**Matching a target band gap within a set of crystals that contain aluminium**

Among 10 crystals that contain aluminium, one with a band gap of 2.2 eV, within 0.1 eV, was searched for by calculating candidates one by one with PBE0@PBE in GPAW 26.7.0. Each structure had been relaxed with PBEsol before the present calculations. Each candidate's mean atomic mass, known in advance, appears in the table below.

| candidate | mean atomic mass (u) |
|---|---|
| BaAl2SnO6 (I-42m) | 40.6 |
| Al2GeSnO6 (R3) | 34.1 |
| Al4SbP3 (P-43m) | 40.3 |
| AlB2N3 (I-4m2) | 15.1 |
| AlIn3N4 (Pmm2) | 53.4 |
| Al5SbAs3P (Cm) | 51.2 |
| AlGa2In3N6 (P31m) | 49.6 |
| AlGa2N3 (Cm) | 34.7 |
| Al2GaInS6 (P-3m1) | 43.1 |
| GaAlP2 (R3m) | 39.7 |

In earlier results for crystals that contain aluminium, those with a higher mean atomic mass were mostly found to have a smaller band gap, and the candidates were selected accordingly.

1. Starting with BaAl2SnO6, we obtain a band gap of 3.0 eV.
2. With the value above the target, we turned to AlGa2In3N6, whose mean atomic mass is higher at 49.6 u, giving 2.3 eV.

With this result within the tolerance, the crystal meets the target of 2.2 eV, and no further candidates were examined.